### Finding the pressure that gives ZnAl2GeO6 (P-6m2) a chosen volume per atom

The question is which pressure brings the volume per atom of ZnAl2GeO6 (P-6m2) to 9.93 Å³, within 0.02 Å³. Runs with r2SCAN+D3(BJ) in VASP 6.6.1 are used to find it. Runs could be carried out at 0, 1.5, 3 and 4.5 GPa and at no other setting.

A first calculation is made at 0 GPa. It yields 10.25 Å³.
The last result was too high. The correction follows from the fact that pressure lowers the volume per atom. The next run was made at 1.5 GPa. This gave 10.13 Å³.
A linear estimate from the last two results points to about 4.0 GPa. The run at 4.5 GPa, the closest available setting, gives 9.92 Å³.
This result lies within the tolerance, so the search ends here.

The complete set of runs is given below in the order of execution.

| pressure (GPa) | volume per atom (Å³) |
|---|---|
| 0 | 10.25 |
| 1.5 | 10.13 |
| 4.5 | 9.92 |